## Which of the sheets that contain strontium reaches a target ionisation energy

The question is which of 9 sheets that contain strontium has an ionisation energy of 4.2 eV, to within 0.1 eV. We answer it with PBEsol calculations in VASP 6.6.1, one candidate at a time. The following table gives the mean nearest-neighbour distance of each candidate as obtained in earlier calculations.

| candidate | mean nearest-neighbour distance (Å) |
|---|---|
| BaSrI2F2 | 2.832 |
| Sr3SO6 | 1.883 |
| SrBiO2F | 2.256 |
| SrIF | 2.786 |
| SrPSe3 | 2.385 |
| SrSbSe3 | 2.641 |
| SrBiS2F | 2.544 |
| SrBiTe2F | 2.764 |
| SrBiSe2F | 2.629 |

Earlier results for sheets that contain strontium show that those with a larger mean nearest-neighbour distance mostly have a higher ionisation energy, and this trend guides the choice among the candidates. We start with SrPSe3, whose ionisation energy comes out at 5.8 eV. The value exceeds the target, and we choose Sr3SO6, whose mean nearest-neighbour distance is smaller at 1.883 Å. It gives 4.2 eV. This crystal is the one sought, and the search ends.